Finding the number of layers at which InSe (C2/m) reaches a target band gap

I looked for the number of layers that brings the band gap of InSe (C2/m) to 2.1 eV, within 0.1 eV, using HSE06@PBE in GPAW 26.7.0 and trying one setting after another. For the structures, I took the ones previously relaxed with PBE+D3(BJ). The settings open to us are 1, 2, 3 and 4 layers, and no other values can be run.

To begin with I tried 3 layers, which gave 1.9 eV. The value was too low. A single run says nothing about the direction, so the second run went to 1 layer, where the result was 2.4 eV. With the target somewhere between the results at 1 layer and 3 layers, I chose 2 layers, between the two, and obtained 2.1 eV. Since this lies within the tolerance, the search was complete after three runs.